# Volume per atom of Sr2N (R-3m) as a function of strain along [0001] under uniaxial stress

At which strain along [0001] under uniaxial stress does the volume per atom of Sr2N (R-3m) reach 28.49 Å³, within 0.03 Å³? Calculations with WC in SIESTA answer this. The runs are limited to 0, +0.8, +1.6 and +2.4 %.

The first run, at 0 %, gives 27.94 Å³.

The value so far is too low. We know that stretching a crystal usually gives it more volume. This points to +0.8 % as the next setting. It gives 28.13 Å³.

A straight line through the two latest points suggests +2.32 %. Running at +2.4 %, as close as the settings allow, gives 28.50 Å³.

The tolerance is met, so the search ends. It took three runs in total.